Here's a search for the biaxial strain in the (0001) plane at which In4Te2SeS (P3m1) has a volume per atom of 29.631 Å³ (tolerance 0.080 Å³). All runs are LDA, done in CP2K. Only -3, -2, -1 and 0 % are available as settings for the runs, so intermediate values can't be checked directly.

At 0 %, the first calculation comes out at 30.530 Å³.

The value so far is too high. Since stretching a crystal usually gives it more volume, the next setting to try is -1 %, which gave 30.160 Å³.

Going by a straight line through the previous two points, the target should be near -2.4 %. At -2 %, the nearest setting on offer, the result is 29.777 Å³.

The value moved towards the target without reaching it, so -3 %, further along, is next. It comes out at 29.377 Å³.

The target of 29.631 Å³ falls between the results for -3 % and -2 %, two neighbouring settings, yet neither one is close enough. -2 % comes nearest at 29.777 Å³. Interpolating linearly between them puts the target at roughly -2.4 %.